Finding the strain along [100] under uniaxial stress at which Nb2ReMoS8 (Pmm2) reaches a set uniaxial stress

Search over strain along [100] under uniaxial stress for Nb2ReMoS8 (Pmm2). Target uniaxial stress: −3.2 GPa within 0.3 GPa. Each run is a PBE+D3(BJ) calculation in VASP. The available settings are -1.6, -0.8, +0.8 and +1.6 %. No others can be run.

Run 1, at +0.8 %: 1.6 GPa. The result is too high. From physics, more stretching needs more tensile stress. That points to −0.8 % as the next setting. −0.8 % gives −1.7 GPa. By a straight line through the last two results, the target lies near −1.53 %. −1.6 % is the closest setting available. It yields −3.4 GPa. The target was −3.2 GPa. This result is within the tolerance. No further runs are needed.